This record follows a search for the biaxial strain in the (0001) plane that brings the maximum zone-centre phonon frequency without LO shift of Si3Ge3N8 (P-6) to 932.1 cm⁻¹, within 4.0 cm⁻¹. All runs used PET-OMAD-S in UPET 0.3.1. Keep in mind that runs exist for -2, -1, 0, +1 and +2 % only.

The search begins with a run at 0 %. The result is 968.9 cm⁻¹. The result is above the target. A single run does not tell us the direction, so a second one follows at +1 %, giving 948.3 cm⁻¹. The last two runs, joined by a straight line, point to about +1.8 %. The nearest available setting is +2 %. It gives 931.6 cm⁻¹. With 931.6 cm⁻¹ at +2 %, the target of 932.1 cm⁻¹ is met, after three runs.